Among 14 crystals of three elements, the aim is a minimum direct gap of 2.3 eV within 0.2 eV. Candidates are calculated one after another with PBE+D3(BJ) in VASP. Earlier calculations give the following values of formation energy for the candidates.

```
candidate	structure	formation energy (eV/atom)
Al2TeSe	Cm	-0.450
Hg3SeS2	C2	-0.193
LiAsO2	P3m1	-1.435
ZrHfS4	P2_1/m	-1.679
LiAlI4	P-4m2	-0.878
B2AsN	Cmm2	0.111
BiSCl	Pnma	-0.786
MgZnO2	I4_1/amd	-2.114
AlB4P5	Fmm2	0.397
LuAuCl4	C2/m	-1.471
Mg2BrCl3	P3m1	-1.925
AlCuI4	C2/m	-0.665
Si3As2O9	P6_3/m	-2.225
NbSbCl8	Cmmm	-1.031
```

Guiding the choice is a trend seen in earlier results for crystals of three elements: a higher formation energy mostly goes with a smaller minimum direct gap.

Starting with Si3As2O9, the calculation gives 5.0 eV. With the value above the target, BiSCl is tried next for its higher formation energy of -0.786 eV/atom. The result is 1.9 eV. From a linear estimate through the last two results, the target lies near a formation energy of -0.972 eV/atom. The closest remaining candidate is NbSbCl8, at -1.031 eV/atom, which gives 0.8 eV. Contrary to the rule of thumb, the result for NbSbCl8 is further from the target. The formation energy alone does not settle the matter, and the search proceeds. For Mg2BrCl3, chosen for its lower formation energy of -1.925 eV/atom after a result that was too low, the calculation gives 4.6 eV. Next is LiAsO2, with a formation energy of -1.435 eV/atom, closest among the remaining candidates to the estimate of -1.384 eV/atom from a straight line through the last two results. It gives 2.3 eV. That is close enough to 2.3 eV, so the search stops after five runs.